## Screening crystals of space group Pmm2 for a chosen value of the Debye temperature

Among 12 crystals of space group Pmm2, we look for one with a Debye temperature of 504.57 K, within 10.00 K. Each candidate is calculated in turn, using PBEsol in the unnamed code. Earlier calculations give the following values of volume per atom for the candidates.

| candidate | volume per atom (Å³) |
|---|---|
| WMoSiGe | 15.098 |
| In3As2P | 27.242 |
| TaWMo2As4 | 16.130 |
| TaWMo2P4 | 14.485 |
| PtRhMo2 | 14.548 |
| TaWMo2N4 | 10.126 |
| Al5InAs6 | 23.622 |
| BaSrHfTiO6 | 13.236 |
| Ta2NbVN4 | 10.129 |
| NbVN2 | 9.547 |
| TiTa2NbN4 | 10.368 |
| Al4SbAsP2 | 22.988 |

Earlier results for crystals of space group Pmm2 show that those with a larger volume per atom mostly have a lower Debye temperature. This guides the choice of the next candidate.

We calculate NbVN2 first and obtain 882.93 K. The value exceeds the target, so we turn to a crystal with a larger volume per atom. For Al4SbAsP2, at 22.988 Å³, the result is 400.26 K. To bring the value up, we pick TaWMo2As4, whose volume per atom of 16.130 Å³ is smaller. This yields 419.77 K. The value is below the target, so we turn to a crystal with a smaller volume per atom. For BaSrHfTiO6, at 13.236 Å³, the result is 508.98 K. This is the crystal we were looking for, and the search ends here.